### Searching crystals of space group Pmm2 that contain oxygen for a target band gap

The task is to find, among 11 crystals of space group Pmm2 that contain oxygen, a crystal with a band gap of 2.02 eV, to within 0.10 eV, calculating one candidate at a time with PBEsol in SIESTA 5.4.2. From earlier calculations we already know the formation energy of each candidate, which is listed here:

| candidate | formation energy (eV/atom) |
|---|---|
| Ba2LaTaO6 | -3.165 |
| VAgSeO | -0.793 |
| Ba2ZrTiO6 | -3.423 |
| NaScZr2O6 | -3.217 |
| Ba2TiSnO6 | -2.830 |
| Hf3GeO8 | -3.094 |
| RbGaSeO | -1.205 |
| NaYZr2O6 | -3.329 |
| VPb2SbO6 | -1.568 |
| Ba2ScTaO6 | -3.404 |
| NaLaZr2O6 | -3.397 |

Earlier results for crystals of space group Pmm2 that contain oxygen show that a higher formation energy mostly goes with a smaller band gap, and we use that to pick the next candidate.

First up is Ba2TiSnO6, which gives 1.70 eV.

Since that is too low, Hf3GeO8, with a lower formation energy of -3.094 eV/atom, is next. Result: 2.02 eV.

So the search stops here, since this crystal is the one we were after, found after two runs.